## Finding the share of Si replaced by Sn at which SiGe3 (Cm) has the desired mean nearest-neighbour distance

This search concerns SiGe3 (Cm): which share of Si replaced by Sn brings its mean nearest-neighbour distance to 2.4374 Å, within 0.0060 Å? Each run is a calculation with r2SCAN in VASP. The runs are restricted to the settings 0, 33.3, 66.7 and 100 %. Intermediate values cannot be computed.

A first run is made at 0 %. It gives 2.4112 Å.

Since the first run was made at an extreme setting and returned a value that was too low, the search can continue in one direction only. The next run used 66.7 % and gave 2.4689 Å.

Drawing a straight line through the last two results places the target at about 30 %. The run is made at 33.3 %, the nearest setting, and gives 2.4411 Å.

The result lies within the tolerance of the target value, so the search is complete after three runs.